This page records a search for the biaxial strain in the (11-20) plane that gives BP (wurtzite) a maximum zone-centre phonon frequency without LO shift of 797.0 cm⁻¹, within 0.9 cm⁻¹. All runs were made with LDA in VASP. No settings other than 0, +0.75, +1.5 and +2.25 % are accessible for the runs.

The search is started at 0 %, where 814.4 cm⁻¹ results. Too high a value was returned by the first run, made at an extreme setting. This left settings on a single side, of which +0.75 % was taken next. It gave 808.5 cm⁻¹.

The linear estimate from the last two runs is about +2.21 %. At +2.25 %, the closest setting available, 797.1 cm⁻¹ is obtained. With this, the target of 797.0 cm⁻¹ is met within the tolerance, and the search is ended.